**Matching a target volume per atom within a set of crystals that contain gallium**

This section searches 12 crystals that contain gallium for a volume per atom of 13.256 Å³ within 0.600 Å³. Each candidate is calculated in turn with PET-OMAD-S in UPET 0.3.1.

The mean atomic mass of each candidate is already known and appears in the following table.

| candidate | mean atomic mass (u) |
|---|---|
| GaIn3Te3Se (Cm) | 109.5 |
| Zr6Al5Ga (C2/m) | 62.7 |
| Sc2Ga5InN8 (P-42m) | 41.6 |
| GaPt6Sb (P4/mmm) | 170.2 |
| CaAl2Ga2 (P-3m1) | 46.7 |
| AlGa3Sb2As2 (Pmm2) | 78.7 |
| Ga2CoRu (P4/mmm) | 74.9 |
| GaTlBi2 (P4/mmm) | 173.0 |
| GaInS3 (Cm) | 56.1 |
| GaMo2C (P6_3/mmc) | 68.4 |
| Al3GaSb4 (Pmm2) | 79.7 |
| Y2GaInO6 (P-6m2) | 45.8 |

The choice follows a trend from earlier results for crystals that contain gallium: where the mean atomic mass is higher, the volume per atom is mostly larger as well.

For the first candidate, CaAl2Ga2, the calculation yields 21.769 Å³. To bring the result down, we take a crystal with a lower mean atomic mass, namely Sc2Ga5InN8 at 41.6 u. Its result is 12.551 Å³. Since the result is too low, the next candidate has a higher mean atomic mass. We choose Y2GaInO6 (45.8 u) and obtain 13.183 Å³. The result matches the target within the tolerance, which identifies this crystal as the one sought.